At which shear strain between [001] and [110] does the minimum direct gap of ZnS (zinc blende) reach 2.07 eV within 0.01 eV? Determined by calculations with PBEsol in Quantum ESPRESSO. Runs are possible only at 0, +2.25, +4.5 and +6.75 %.

First run at +6.75 % gives 1.85 eV. Since the first run, at an extreme setting, fell short, the remaining candidates all lie on one side. +2.25 % gives 2.03 eV. Correct direction but too small a step. Run at 0 % gives 2.09 eV. No setting meets the target of 2.07 eV. The neighbouring settings 0 % and +2.25 % bracket it, but neither is within tolerance. Closest is 0 % with 2.09 eV. A linear interpolation reaches the target at about +0.8 %.